Finding a crystal with a target phonon-limited resistivity at 300 K among crystals of the Cu3Au type

This search runs through 15 crystals of the Cu3Au type, one PBEsol calculation in the unnamed plane-wave code at a time, until a phonon-limited resistivity at 300 K of 59.44 μΩ cm, within 0.70 μΩ cm, turns up. Earlier work has calculated the Fermi velocity for all candidates. The table lists them.

| candidate | mean Fermi velocity (×10⁵ m/s) |
|---|---|
| TaPt3 | 2.6 |
| NbIr3 | 6.1 |
| TiRh3 | 4.2 |
| HfIr3 | 5.1 |
| MgAg3 | 12.6 |
| YAl3 | 7.9 |
| AuPd3 | 3.0 |
| ZrAl3 | 7.2 |
| TaRu3 | 4.9 |
| Cu3Au | 8.5 |
| TiIr3 | 4.9 |
| HfRh3 | 4.4 |
| InPt3 | 3.9 |
| TaRh3 | 5.4 |
| HfAl3 | 8.2 |

The search draws on a trend in earlier results for crystals of the Cu3Au type. Those with a higher Fermi velocity mostly show a lower phonon-limited resistivity at 300 K.

HfRh3 goes first, with a phonon-limited resistivity at 300 K of 11.51 μΩ cm. The result falls short. The next candidate, TaPt3, has a lower Fermi velocity of 2.6 ×10⁵ m/s and yields 59.29 μΩ cm. The result meets the target of 59.44 μΩ cm, so this crystal is the answer.